Finding the pressure that gives TaAlCoRu (P4mm) a chosen lattice parameter c

At which pressure does the lattice parameter c of TaAlCoRu (P4mm) reach 5.8224 Å, to within 0.0020 Å? We answer this with PBE calculations in CP2K 2026.2. Runs are possible only at the following settings: 0, 2, 4 and 6 GPa.

Our first run is at 0 GPa. It yields 5.8409 Å. So far the result is too high, and pressure usually shortens the lattice parameters. That points to 2 GPa as the next setting. It gives 5.8234 Å. That is within the tolerance, which ends the search after two runs.